For Mg6TeSeS4 (P3), we seek the biaxial strain in the (0001) plane at which the band gap equals 2.32 eV within 0.01 eV, using LDA calculations in GPAW. Before these calculations, all structures were relaxed with PBEsol. For reference, the available settings are -3.6, -2.4, -1.2 and 0 %, and no others.

The search starts at -1.2 %, with a result of 2.37 eV. This is too high. One run does not show which way to go, so a second run is made at -3.6 %. It gives 2.25 eV.

The last two points define a straight line that meets the target at about -2.2 %. At -2.4 %, the closest available setting, the value is 2.32 eV. The value is now close enough to 2.32 eV, and the search ends after three runs.